## Finding a crystal with a given ionisation energy among films with (110) faces

Here the task was to find, among 13 films with (110) faces, a crystal with an ionisation energy of 5.829 eV (tolerance 0.100 eV). We worked through them one by one with r2SCAN calculations in VASP.

From earlier calculations we already had the band gap of each candidate, listed below.

\begin{tabular}{lrrr}
\hline
candidate & crystal structure & film & band gap (eV) \\
\hline
ThSiO4(110) & I4\_1/amd & 7.6 Å & 4.64 \\
CdSiBi2(110) & I-42d & 4.6 Å & 0.54 \\
SnS2(110) & I-42d & 6.1 Å & 1.45 \\
K2NaAlF6(110) & Fm-3m & 8.6 Å & 6.32 \\
MgO(110) & rock salt & 19.3 Å & 2.75 \\
GaP(110) & zinc blende & 17.5 Å & 1.35 \\
InAgSe2(110) & I-42d & 8.8 Å & 1.43 \\
InAs(110) & zinc blende & 6.4 Å & 0.73 \\
Ba2YNbO6(110) & Fm-3m & 12.0 Å & 2.95 \\
Si3Ge(110) & Cmcm & 19.0 Å, H-capped & 0.94 \\
AlN(110) & zinc blende & 9.3 Å & 3.15 \\
V2Zn2O7(110) & C2/m & 5.0 Å & 2.81 \\
RbKIBr(110) & P4/mmm & 13.8 Å & 4.73 \\
\hline
\end{tabular}

Earlier work on films with (110) faces had shown that a larger band gap mostly meant a higher ionisation energy, so we chose accordingly. The first candidate was Ba2YNbO6(110), and its ionisation energy came out as 5.405 eV. That was too low, so the next crystal had a larger band gap. It was AlN(110), with 3.15 eV, and it gave 5.842 eV. So this was the crystal we had been looking for.